## A target ionisation energy among films that contain magnesium

Which of 11 films that contain magnesium has an ionisation energy of 6.25 eV, within 0.10 eV? The ionisation energy is calculated with r2SCAN in GPAW, one candidate at a time.

Earlier calculations already give the mean nearest-neighbour distance of each candidate. The table below lists them.

```json
[
  {"candidate": "LiMgAs(110)", "crystal structure": "half-Heusler", "film": "11.0 Å", "mean nearest-neighbour distance (Å)": 2.62},
  {"candidate": "MgCdHgTe3(010)", "crystal structure": "Imm2", "film": "9.2 Å", "mean nearest-neighbour distance (Å)": 2.77},
  {"candidate": "Mg2Ge(111)", "crystal structure": "antifluorite", "film": "11.0 Å", "mean nearest-neighbour distance (Å)": 2.72},
  {"candidate": "MgSe(11-20)", "crystal structure": "wurtzite", "film": "6.3 Å", "mean nearest-neighbour distance (Å)": 2.52},
  {"candidate": "SrMgSe2(110)", "crystal structure": "P4/mmm", "film": "8.9 Å", "mean nearest-neighbour distance (Å)": 2.81},
  {"candidate": "MgSnAs2(110)", "crystal structure": "I-42d", "film": "6.5 Å", "mean nearest-neighbour distance (Å)": 2.57},
  {"candidate": "MgTe(10-10)", "crystal structure": "wurtzite", "film": "15.8 Å", "mean nearest-neighbour distance (Å)": 2.76},
  {"candidate": "Mg2Si(111)", "crystal structure": "antifluorite", "film": "14.6 Å", "mean nearest-neighbour distance (Å)": 2.72},
  {"candidate": "MgC2(001)", "crystal structure": "I4/mmm", "film": "16.9 Å", "mean nearest-neighbour distance (Å)": 1.57},
  {"candidate": "MgO(001)", "crystal structure": "rock salt", "film": "6.3 Å", "mean nearest-neighbour distance (Å)": 2.10},
  {"candidate": "MgCdSeS(11-20)", "crystal structure": "P3m1", "film": "6.3 Å", "mean nearest-neighbour distance (Å)": 2.46}
]
```

In earlier results for films that contain magnesium, those with a larger mean nearest-neighbour distance mostly had a lower ionisation energy. This rule shapes which candidate comes next.

We start with SrMgSe2(110). The calculation gives 4.72 eV. This is below the target. A candidate with a smaller mean nearest-neighbour distance should help, and MgCdSeS(11-20) has one, at 2.46 Å. Its result is 6.38 eV. Drawing a straight line through the last two results suggests a mean nearest-neighbour distance of about 2.49 Å. Next is MgSe(11-20), which comes nearest with 2.52 Å. It returns 6.29 eV. This crystal is the one the search was looking for.